Finding the biaxial strain in the plane normal to [111] that gives Ir (fcc) a chosen energy above the undeformed crystal

This section looks for the biaxial strain in the plane normal to [111] at which Ir (fcc) has an energy above the undeformed crystal of 41 meV/atom. A deviation of 2 meV/atom is allowed. The calculations use r2SCAN in the unnamed plane-wave code. Runs are possible only at the following settings: +0.42, +0.83, +1.25, +1.67, +2.08 and +2.5 %.

The first run, at +2.08 %, gives 30 meV/atom.

So far the result is too low. Since the energy rises as the crystal is deformed further, the next setting should be +2.5 %. The run with +2.5 % gives 42 meV/atom. The target of 41 meV/atom is met within the tolerance. The search took two runs.